**Finding a crystal with a target defect formation energy among gallium vacancies**

We search among 10 gallium vacancies for a crystal with a defect formation energy of 5.3 eV, within 0.1 eV. We calculate the defect formation energy for one candidate at a time with MACE-MPA-0+D3(BJ) in MACE.

Earlier calculations give the following values of maximum shift of a host atom for the candidates.

| candidate | crystal structure | defect | max. shift of a host atom (Å) |
|---|---|---|---|
| Ga8Te2Se3S3 | P1 | Ga vacancy (site 5 of 8), cell of 31 atoms | 1.167 |
| Ga4TeSe3 | P3m1 | Ga vacancy (site 3 of 4), cell of 31 atoms | 0.782 |
| GaInTe2 | P-6m2 | Ga vacancy, cell of 31 atoms | 1.159 |
| AlGa3O6 | R3 | Ga vacancy (site 2 of 3), cell of 39 atoms | 0.207 |
| GaInP2 | P3m1 | Ga vacancy (site 2 of 3), cell of 35 atoms | 0.270 |
| Ga5As3N2 | Imm2 | Ga vacancy (next to 4 As), cell of 29 atoms | 0.546 |
| Ga4InP5 | Imm2 | Ga vacancy (site 1 of 2), cell of 29 atoms | 0.216 |
| GaIn3As3P | R3m | Ga vacancy, cell of 31 atoms | 0.558 |
| GaAs | zinc blende | Ga vacancy, cell of 31 atoms | 0.285 |
| AlGaCu2O4 | P2/m | Ga vacancy, cell of 31 atoms | 0.194 |

The choice of candidates follows a trend seen in earlier results for gallium vacancies. In these, a larger maximum shift of a host atom usually comes with a lower defect formation energy. Our first calculation, for the Ga vacancy in Ga5As3N2, gives 1.6 eV. The result lies below the target, which points to the Ga vacancy in AlGaCu2O4 with its smaller maximum shift of a host atom of 0.194 Å. It yields 5.3 eV. This makes it the crystal sought, and the search stops here.